Among 13 crystals of space group I4/m that contain oxygen, we look for an electronic permittivity of 4.35, allowing a tolerance of 0.10. The electronic permittivity is computed with PBE in VASP, one candidate at a time.

Earlier calculations provide the minimum direct gap for every candidate. These values are collected below.

| candidate | minimum direct gap (eV) |
|---|---|
| Sr2HfTiO6 | 2.7 |
| Sr2HfSnO6 | 3.9 |
| Sr2MgMoO6 | 2.2 |
| Sr2ZrSnO6 | 3.8 |
| Sr2TaGaO6 | 4.1 |
| HfTiPb2O6 | 2.4 |
| MgCd2MoO6 | 1.8 |
| Sr2MgWO6 | 3.0 |
| Ca2MgMoO6 | 2.4 |
| Ba2CaTeO6 | 3.1 |
| MgZn2WO6 | 1.7 |
| Ba2CaMoO6 | 2.2 |
| MgMoPb2O6 | 2.0 |

Among crystals of space group I4/m that contain oxygen, a larger minimum direct gap has mostly gone together with a lower electronic permittivity in earlier results, and the choice of candidates is guided by this.

For MgCd2MoO6, the first candidate, the electronic permittivity comes out as 6.71. Since the result is too high, the next candidate should have a larger minimum direct gap. We choose Sr2ZrSnO6, with 3.8 eV, and obtain 4.34. This crystal matches the target of 4.35 within the tolerance and is the one that was looked for.